## Target volume per atom for B2PN (Cm): a search over biaxial strain in the (001) plane

Question: what biaxial strain in the (001) plane gives B2PN (Cm) a volume per atom of 9.060 Å³, within 0.020 Å³? The runs below use GFN1-xTB as implemented in tblite 0.8.0. Runs are available at -1.5, -0.75, 0, +0.75 and +1.5 % and at no other settings.

Starting at 0 %, I get 8.864 Å³.

Result so far: too low. It is known that stretching a crystal usually gives it more volume, which points to +0.75 %. That run gives 8.967 Å³.

From a straight line through the last two points, the target lies at roughly +1.43 %. I use +1.5 % and get 9.072 Å³.

That is within the tolerance, so the search ends here.